We ask at which strain along [100] under uniaxial stress the uniaxial stress of TaNbAsP (Imm2) reaches -5.55 GPa, within 0.70 GPa. We answer this with PET-MAD-S 1.6 calculations in UPET. Calculations are available only at -3, -1.5, +1.5 and +3 %.

The first run, at +3 %, gives 6.64 GPa. The current result is too high. It is known that more stretching needs more tensile stress. This points to -1.5 %, which yields -3.46 GPa. Fitting a straight line to the last two points gives roughly -2.4 %. The nearest setting we can use is -3 %. It returns -7.13 GPa. Between -3 % and -1.5 %, two neighbouring settings, the result passes the target of -5.55 GPa. Both results lie outside the tolerance. With -7.13 GPa, -3 % is the closer of the two. The target would be reached at roughly -2.4 % on a straight line.

The runs described above are collected below in the order performed.

| strain (%) | uniaxial stress (GPa) |
|---|---|
| 3 | 6.64 |
| -1.5 | -3.46 |
| -3 | -7.13 |